# Which of the crystals that contain barium has the wanted Sommerfeld coefficient

Our target is a Sommerfeld coefficient of 0.533 mJ/(K²·mol of atoms), with a tolerance of 0.100 mJ/(K²·mol of atoms), somewhere among 9 crystals that contain barium. We calculate the candidates one by one with PBEsol+DMFT in w2dynamics 1.1.5 on the bands of Quantum ESPRESSO 7.5. The crystal structures were relaxed beforehand with PBEsol, a different method from the one used for these values. DMFT describes the paramagnet at 600 K.

Earlier calculations give the quasiparticle mass enhancement of each candidate, listed in the table below.

| candidate | structure | mass enhancement |
|---|---|---|
| BaCo2Ge2 | I4/mmm | 1.26 |
| BaNbO3 | cubic perovskite | 1.22 |
| BaTiSe3 | P4mm | 1.05 |
| BaCu3O4 | Cmmm | 3.01 |
| BaMoO3 | cubic perovskite | 1.49 |
| BaNiSe3 | P6_3/mmc | 1.14 |
| BaTiGaIr | F-43m | 1.16 |
| BaRuO3 | cubic perovskite | 2.11 |
| Ba2NiPtSe6 | P-3m1 | 1.08 |

Earlier results for crystals that contain barium show that those with a larger quasiparticle mass enhancement mostly have a larger Sommerfeld coefficient. This guides which candidate to try next.

Our first calculation, for BaMoO3, gives a Sommerfeld coefficient of 1.455 mJ/(K²·mol of atoms). The target lies below this result, so the search continues with BaTiGaIr, which has a smaller quasiparticle mass enhancement of 1.16. It yields 0.399 mJ/(K²·mol of atoms). From a straight line through the last two points, the target should lie near a quasiparticle mass enhancement of 1.20. Among the remaining candidates, BaNbO3 (1.22) is closest, and it yields 0.844 mJ/(K²·mol of atoms). For a target of 0.533 mJ/(K²·mol of atoms), the results so far and the search rule place the required quasiparticle mass enhancement between 1.16 and 1.22. None of the candidates not yet tried has a quasiparticle mass enhancement in that window, so the search ends without a match after three runs. The best result was 0.399 mJ/(K²·mol of atoms), found for BaTiGaIr.